Screening crystals that contain indium for a target volume per atom

Among 10 crystals that contain indium, one with a volume per atom of 19.5 Å³, within 0.6 Å³, is sought. Each candidate gets its own PET-OMAD-S calculation in UPET. Known mean atomic mass of each candidate:

\begin{tabular}{lr}
\hline
candidate & mean atomic mass (u) \\
\hline
YAlInP3 (I4mm) & 54 \\
In5AsP2N2 (I-4m2) & 74 \\
YSc2Al2InN6 (P1) & 36 \\
AlGaIn2Sb4 (R3m) & 102 \\
GaIn3P4 (Cm) & 67 \\
Ba2NbInO6 (P4/mmm) & 58 \\
In4Au (Ccce) & 131 \\
Sr2InCdHg4 (R-3m) & 151 \\
In2CuAsS2 (I-4m2) & 72 \\
Al2In3Sb3P2 (Imm2) & 83 \\
\hline
\end{tabular}

The choice follows earlier results for crystals that contain indium: those with a higher mean atomic mass mostly have a larger volume per atom as well.

A first calculation for Sr2InCdHg4 gives 25.2 Å³. That is too high, so the next candidate should have a lower mean atomic mass: AlGaIn2Sb4, with 102 u, which gives 31.7 Å³. Contrary to the rule of thumb, AlGaIn2Sb4 moved away from the target, so the mean atomic mass is not all that matters. The search continues. Since the value is too high, YAlInP3 is tried next for its lower mean atomic mass of 54 u. It gives 19.7 Å³. Close enough to 19.5 Å³, so this crystal is the one looked for.